**Matching a required mean nearest-neighbour distance across crystals of space group I4/m that contain nickel**

We sought to identify which of 10 crystals of space group I4/m that contain nickel has a mean nearest-neighbour distance of 2.4788 Å, to within 0.0090 Å, by calculating the mean nearest-neighbour distance of one candidate at a time with SevenNet-0 in SevenNet 0.13.0. The mean atomic mass, which is already known for every candidate, is listed below.

```
candidate  mean atomic mass (u)
NbNi4                     65.54
Ni2CuPt12                168.13
Ni4Mo                     66.14
Ni4W                      83.72
CrNi4                     57.35
Ni4Re                     84.20
Ni2Pt12Ru                170.63
Sr2NiTeO6                 45.75
CoNi2Pt12                167.82
FeNi2Pt12                167.61
```

The selection relied on a trend seen in earlier results for crystals of space group I4/m that contain nickel, in which a higher mean atomic mass usually accompanies a larger mean nearest-neighbour distance.

The initial candidate was NbNi4, whose mean nearest-neighbour distance came out at 2.5034 Å.

With the result above the target, the search moved to CrNi4, whose mean atomic mass is lower at 57.35 u, and obtained 2.4839 Å.

This crystal thus satisfies the target of 2.4788 Å and concludes the search.